The task was to find which of 10 crystals of space group P1 had a shear modulus of 64.21 GPa, within 3.00 GPa. The shear modulus was calculated with SevenNet-0 in SevenNet 0.13.0 for one candidate at a time. The formation energy of each candidate was already known from earlier calculations and is listed below.

```
candidate       formation energy (eV/atom)
Ge3Se5O                            -0.4112
Li2Al2Si3GeO12                     -2.6377
AlGa3Te2Se2S2                      -0.6394
ScNb2VB4                           -0.7268
Si2GeSn3Se12                       -0.3029
Ga5InAs5P                          -0.3276
ZrSi2GeN4O2                        -1.3980
ZrHf3O8                            -3.5401
Na6Li2HfO6                         -1.8835
Ba3SrIn4O10                        -2.1063
```

We used a trend seen in earlier results for crystals of space group P1: a higher formation energy mostly went with a lower shear modulus. First, ZrSi2GeN4O2 was calculated, giving a shear modulus of 42.98 GPa. Because the last result was too low, Ba3SrIn4O10, with a lower formation energy of -2.1063 eV/atom, was calculated next and gave 38.63 GPa. With Ba3SrIn4O10, the result moved away from the target although the rule of thumb suggested otherwise, so the formation energy was not the only factor at work. The search continued. Since the value was too low, the next candidate had a lower formation energy. This was ZrHf3O8, with a formation energy of -3.5401 eV/atom, and it gave 87.10 GPa. From the last two results, a linear estimate pointed to a formation energy of about -2.8630 eV/atom. Among the remaining candidates, Li2Al2Si3GeO12 was closest, with -2.6377 eV/atom, and its result was 65.19 GPa. This was the crystal in question, found after four runs.